The pressure is sought at which the mean nearest-neighbour distance of Co3NiRuSi10 (Cm) reaches 2.28 Å, within 0.01 Å. This is answered by calculations with MACE-MPA-0 in MACE 0.3.16. The runs are limited to 0, 4, 8 and 12 GPa.

The first run is made at 4 GPa. It gives 2.31 Å.

The present value is too high. The side to search is set by a known relation: pressure usually brings the atoms closer together. Accordingly 12 GPa is used. It yields 2.28 Å. This is within the tolerance, and the search ends.